The task is to find the pressure at which NaMnPO4 (Pnma) has a density of 3.792 g/cm³, within 0.020 g/cm³. The runs use PBEsol in the unnamed code. Only the following settings are available: 0, 3, 6, 9 and 12 GPa.

Run one is made at 0 GPa and gives 3.481 g/cm³.

Known from physics: pressure raises the density. With the current value too low, the search moves to 6 GPa and obtains 3.690 g/cm³.

Next comes 9 GPa, the available setting nearest to 8.9 GPa, where a straight line through the last two runs reaches the target. It gives 3.782 g/cm³.

The search therefore ends here, after three runs, with a result close enough to 3.792 g/cm³.